# Finding the biaxial strain in the (001) plane at which MnFePd6 (P4/mmm) reaches a set volume per atom

I want the biaxial strain in the (001) plane at which MnFePd6 (P4/mmm) has a volume per atom of 14.96 Å³, to within 0.02 Å³. The runs are PET-OMat-S calculations in UPET. The settings available to me are -1.5, -0.75, 0, +0.75 and +1.5 %, and no others.

Run 1, at 0 %, gives 14.87 Å³. The last result is too low, and stretching a crystal usually gives it more volume. I therefore chose +0.75 % as the next setting. Result: 14.95 Å³. Close enough to 14.96 Å³. I stop the search after two runs.